**Search over strain along [0001] under uniaxial stress for a set density of Ti (P6/mmm)**

The question is which strain along [0001] under uniaxial stress brings the density of Ti (P6/mmm) to 4.749 g/cm³, within 0.005 g/cm³. Calculations with HSE06 in the unnamed plane-wave code answer it. The set of possible settings is limited to -1.5, -0.75, 0, +0.75 and +1.5 %.

The search starts at 0 %. The result is 4.697 g/cm³.

So far the result is too low. Since stretching a crystal usually lowers its density, the next setting is -1.5 %. It gave 4.749 g/cm³.

The target is met at -1.5 %, with 4.749 g/cm³. In total, two runs were needed.